Finding the strain along [001] under uniaxial stress that gives ZnCd2Pt (P4/mmm) a target transverse strain

The question is at which strain along [001] under uniaxial stress the transverse strain of ZnCd2Pt (P4/mmm) reaches 1.097 %, within 0.100 %. I approached it with PBEsol calculations in VASP 6.6.1. It should be said that the calculations are restricted to -2, -1, +1 and +2 %.

At +2 %, the calculation gives −0.848 %.

At this point the result is too low. It is known that a crystal that is stretched in one direction usually shrinks across it, so the search moves to +1 %. This gives −0.435 %.

Linearly, the target would be reached at about −2.7 %. The nearest setting available is −2 %, and it yields 1.108 %.

This agrees with 1.097 % within the tolerance, so no further runs are needed.

Below is a summary of every run mentioned above, listed in the order in which it was made.

| strain (%) | transverse strain (%) |
|---|---|
| 2 | −0.848 |
| 1 | −0.435 |
| −2 | 1.108 |